For Cu2ZnSnS4 (I-4), which isotropic strain gives a volume per atom of 18.82 Å³, within 0.08 Å³? I find out by running LDA calculations in the unnamed plane-wave code. You can choose among -3, -2.25, -1.5, -0.75 and 0 %, since these are the settings at which runs can be done.

Starting at -3 %, I obtain 17.17 Å³. The current result is too low. I use the fact that a stretched lattice has more volume per atom to choose the side, and run -2.25 %. The result is 17.57 Å³. The linear estimate from the last two runs is about +0.09 %. I use 0 %, the nearest available setting, which gives 18.81 Å³. This is within the tolerance of the target, so I stop here after three runs.